This section describes how I searched for the pressure at which the mean nearest-neighbour distance of In3Ni2 (P-3m1) equals 2.591 Å within 0.002 Å, with calculations at the PET-OMat-S level in UPET 0.3.1. Only 0, 3, 6 and 9 GPa can be used as settings.

Starting at 6 GPa, I obtain 2.607 Å. I found the value to be too high. As pressure usually brings the atoms closer together, the next setting to try was 9 GPa, and it gave 2.592 Å. The value is within the tolerance, so the search was complete after two runs.